Search over biaxial strain in the (0001) plane for a target mean nearest-neighbour distance in Pd2TeSe (P-6m2)

Below, the biaxial strain in the (0001) plane is varied for Pd2TeSe (P-6m2) until its mean nearest-neighbour distance lies within 0.002 Å of 2.724 Å. The calculations were done in VASP 6.6.1 with PBE. Results can be looked up for the settings -2, -1, 0, +1 and +2 %, but not for any intermediate setting.

Starting at 0 %, we obtain 2.741 Å. We know that stretching a crystal usually moves its atoms apart. With the value too high, the next run uses -1 % and gives 2.729 Å.

Right direction, not far enough. The next run is at -2 %, which gives 2.717 Å. No setting reaches the target. The neighbouring settings -2 % and -1 % give results on either side of 2.724 Å, but neither is within the tolerance. The closer one is -1 %, with 2.729 Å. A straight line between the two results reaches 2.724 Å at about -1.4 %.